## Search among crystals of 5 elements for a crystal with a prescribed effective electron mass

Calculations with CP2K 2026.2 at the PBE level were carried out candidate by candidate to find which of 9 crystals of 5 elements has an effective electron mass of 0.452 mₑ within 0.009 mₑ. The band gap of each candidate is known from earlier calculations and is listed in the following table.

| candidate | structure | band gap (eV) |
|---|---|---|
| SrCa2Zr2Nb2O12 | R-3m | 2.135 |
| SrZrSnPbO6 | Pm | 2.311 |
| AlGa4InAs3P3 | P1 | 0.570 |
| BaSrTiSnO6 | F-43m | 2.538 |
| Zr2HfTiPb4O12 | Amm2 | 2.286 |
| ZrTiSi2N4O2 | P1 | 2.673 |
| HfSi3GeSnN8 | Pm | 2.024 |
| Sc2Al4GaInO12 | P-1 | 2.104 |
| BaSrZrPbO6 | Pmm2 | 1.372 |

Earlier results for crystals of 5 elements show that those with a larger band gap mostly have a larger effective electron mass. This guides the choice among the candidates.

The search starts with SrZrSnPbO6, which yields an effective electron mass of 0.430 mₑ.

Since the result falls short of the target, we moved to a larger band gap and calculated BaSrTiSnO6 (2.538 eV), obtaining 0.447 mₑ.

This matches the target of 0.452 mₑ within the tolerance, so this crystal is the one in question.